Pressure needed for a chosen minimum optical phonon frequency in ZrSiC2 (R3m)

Target: a minimum optical phonon frequency of 95.8 cm⁻¹ for ZrSiC2 (R3m), within 2.0 cm⁻¹. I vary the pressure and calculate with PBEsol, using GPAW. My choice is limited to 0, 5, 10 and 20 GPa.

Starting point 5 GPa. Result: 121.5 cm⁻¹. Too high. One run does not show which way to go, so I try 20 GPa. It gives 97.2 cm⁻¹. That meets the target of 95.8 cm⁻¹, and I end the search.